## Finding the strain along [100] under uniaxial stress that gives LaTaO4 (Cmc2_1) a target minimum direct gap

At which strain along [100] under uniaxial stress does the minimum direct gap of LaTaO4 (Cmc2_1) come to 3.22 eV, within 0.03 eV? To answer this, optB88-vdW calculations are run in SIESTA at several settings. Before these calculations, the structures had been relaxed with a different method, r2SCAN. Only the settings -3, -1.5, 0, +1.5 and +3 % can be computed.

The starting point is 0 %, and the result there is 3.44 eV.

The value so far is too high, but one run gives no direction. A second run at -1.5 % gives 3.63 eV.

From the last two runs, a linear estimate puts the target at about +1.7 %. The run is made at +1.5 %, the nearest available setting, and gives 3.31 eV.

A straight line through the last two runs reaches the target at about +2.3 %. The nearest available setting is +3 %, which gives 3.23 eV.

The search is complete after four runs, because this value is within the tolerance.